The task is to find which of 13 crystals of space group I4/mmm has an elastic constant C13 of 106 GPa, within 4 GPa. The elastic constant C13 is calculated for one candidate at a time with PBEsol in the unnamed code. Values of formation energy for each candidate, from earlier calculations, are listed below.

```
candidate  formation energy (eV/atom)
ZrH2                           -0.674
NbAl5Pt2                       -0.635
Hf2TaC3                        -0.921
Hf4CN3                         -1.706
YPd2Si2                        -1.020
Ti2TaW5                        -0.035
TiAl3                          -0.410
YIn4N5                         -0.226
Ta2CuIr                        -0.209
FeNi2                          -0.045
TaMo2                          -0.171
Hf2TiMoN4                      -1.477
TaNbGe                         -0.363
```

Earlier results for crystals of space group I4/mmm show that those with a higher formation energy mostly have a higher elastic constant C13. This guides the choice of candidates.

The first candidate is NbAl5Pt2. Its elastic constant C13 comes out as 118 GPa. Above target. Next is ZrH2, with a lower formation energy (-0.674 eV/atom). Result: 115 GPa. The result exceeds the target. The next candidate has a lower formation energy: Hf2TaC3 (-0.921 eV/atom), which gives 108 GPa. This is the required crystal. The search is complete after three runs.